We have 15 films that contain oxygen and want one whose ionisation energy is 7.832 eV, give or take 0.200 eV. The ionisation energy is calculated with CP2K at the PBE level, one crystal at a time.

Before we begin, it helps to look at the mean nearest-neighbour distance of each candidate, known from earlier calculations.

| candidate | crystal structure | film | mean nearest-neighbour distance (Å) |
|---|---|---|---|
| YNbO4(010) | P2/c | 10.8 Å | 1.947 |
| Ca3Mo3Se4O8(001) | – | 8 Å, Se at the surface | 2.006 |
| LaTaO4(100) | I-4m2 | 10.0 Å | 2.009 |
| CaO(110) | rock salt | 10.2 Å | 2.305 |
| ScTaO4(001) | P2/c | 5.2 Å | 1.893 |
| CaHfTeO2(100) | I4mm | 7.6 Å | 2.236 |
| HfSnO4(001) | P2/c | 5.3 Å | 2.053 |
| NbGaO4(100) | Cmmm | 13.1 Å | 1.893 |
| YAl2GaO6(0001) | – | 9 Å, Y at the surface | 1.899 |
| HfGeO4(001) | I4_1/a | 10.4 Å | 1.851 |
| SnO2(110) | I-42d | 8.3 Å | 1.970 |
| TiO2(100) | P4_2/mnm | 13.9 Å | 1.874 |
| ZrO2(001) | P4_2/mnm | 8.2 Å | 2.019 |
| LaCuO2(11-20) | R-3m | 5.7 Å | 1.948 |
| ZnO(001) | rock salt | 10.7 Å | 2.158 |

Among films that contain oxygen, a larger mean nearest-neighbour distance has mostly gone with a lower ionisation energy in earlier results, and this helps us decide what to try next. Our first calculation is for ZnO(001), and it gives 5.212 eV. Too low. Following the rule of thumb, we move to a smaller mean nearest-neighbour distance and try SnO2(110) (1.970 Å), which gives 8.087 eV. A straight line through the last two results puts the target at a mean nearest-neighbour distance of about 1.987 Å. Of the crystals left, Ca3Mo3Se4O8(001) comes nearest, with 2.006 Å, and it gives 5.628 eV. Let us take stock after three runs. The results and the rule we followed both point to mean nearest-neighbour distance between 1.970 Å and 2.006 Å for the crystal we are looking for. Unfortunately, no untried candidate lies in that window, and so we stop. For the record, SnO2(110) came closest, with 8.087 eV.